## Adjusting the strain along [100] under uniaxial stress to bring AlIn2As3 (Pm) to a target density

The task is to find the strain along [100] under uniaxial stress for which the density of AlIn2As3 (Pm) equals 5.05 g/cm³, allowing 0.01 g/cm³. Runs are done with PBEsol in VASP 6.6.1. Calculations are limited to the settings -2.4, -1.2, 0, +1.2 and +2.4 %.

Began at -1.2 % and got 5.10 g/cm³.

+1.2 % next, because the value is too high and stretching a crystal usually lowers its density. Result: 5.04 g/cm³.

Inside the tolerance, so search finished. Total: two runs.

By interpolation between the runs, the setting for exactly 5.05 g/cm³ is about +0.80 %.